Which of the crystals that contain tin has the wanted volume per atom

Search among 11 crystals that contain tin for a volume per atom of 30.3 Å³, tolerance 0.4 Å³. Each candidate run separately with PBE+D3(BJ) in VASP. Known mean atomic mass for each candidate:

| candidate | mean atomic mass (u) |
|---|---|
| SnPbP2 (R3m) | 96.96 |
| PtSnTe2S2 (P3m1) | 105.52 |
| GeSn2O2 (I-4m2) | 68.41 |
| InAgSn (I4mm) | 113.80 |
| TaSn2Te3Se3 (P3m1) | 115.34 |
| CaHg2SnO5 (P3m1) | 71.11 |
| HfSnTe4 (P-3m1) | 134.60 |
| WSnS4 (Cm) | 71.80 |
| Mo3SnSe3S5 (P3m1) | 66.98 |
| NbWSn2S8 (Pmm2) | 64.22 |
| Mo3SnTe8 (Pm) | 118.95 |

Among crystals that contain tin, earlier results link a higher mean atomic mass to a larger volume per atom in most cases. The choice follows this. Run 1 is WSnS4. Its volume per atom comes out at 20.1 Å³. Too low a result points to a higher mean atomic mass, and Mo3SnTe8, at 118.95 u, is calculated next, yielding 25.3 Å³. Under target, so higher mean atomic mass next. Candidate HfSnTe4, mean atomic mass 134.60 u. Result: 30.1 Å³. This crystal is the one we wanted. Search done after three runs.